Finding the biaxial strain in the (010) plane that gives Si2SnCO8 (C2) a chosen density

The question is which biaxial strain in the (010) plane gives Si2SnCO8 (C2) a density of 3.37 g/cm³, with a tolerance of 0.02 g/cm³. Runs with CHGNet 0.3.0 in the chgnet package settle it. The setting must come from the list -1.5, 0, +1.5 and +3 %, as these are the only values at which a run is possible.

We begin at 0 % and obtain 3.40 g/cm³.

So far the value is too high. Given that stretching a crystal usually lowers its density, the search turns to +1.5 %, where the calculation yields 3.31 g/cm³.

The target 3.37 g/cm³ falls between the results for 0 % and +1.5 %, which neighbour each other among the settings. Since neither result lies within the tolerance, the search ends with 0 % as the closest setting, at 3.40 g/cm³. A straight line between the two results reaches the target near +0.5 %.